Which pressure gives Co4RuSi10 (C2/m) a lattice parameter c of 9.077 Å, within 0.020 Å? Each run is a PET-OMat-S calculation in UPET. Calculations can be done at 0, 2, 4 and 8 GPa only.

Run 1 at 0 GPa yields 9.204 Å. The value so far is too high. Since pressure usually shortens the lattice parameters, the next setting is 2 GPa, which gives 9.155 Å. From a linear estimate, the target lies at about 5.2 GPa. Running the nearest setting, 4 GPa: 9.111 Å. Continuing in the same direction to 8 GPa gives 9.036 Å. No setting meets the tolerance. The target of 9.077 Å lies between the results for 4 GPa and 8 GPa, two neighbouring settings, but neither is close enough. The closer one is 4 GPa, at 9.111 Å. A straight line between the two results reaches 9.077 Å at about 5.8 GPa.